The question here is at which strain along [001] under uniaxial stress the minimum direct gap of SrTiO3 (I4/mcm) reaches 1.96 eV, within 0.01 eV. We answer it with LDA calculations in SIESTA 5.4.2. The available settings are limited to -1, 0, +1 and +2 %.

Starting at 0 %, the result is 1.90 eV. Since the value is too low and one run shows no direction, we add a run at +1 %. It comes out at 1.93 eV. Drawing a straight line through the last two results, we expect the target near +2.0 %. We take the closest available setting, +2 %, and get 1.96 eV. The result falls within the tolerance, so the search is finished after three runs.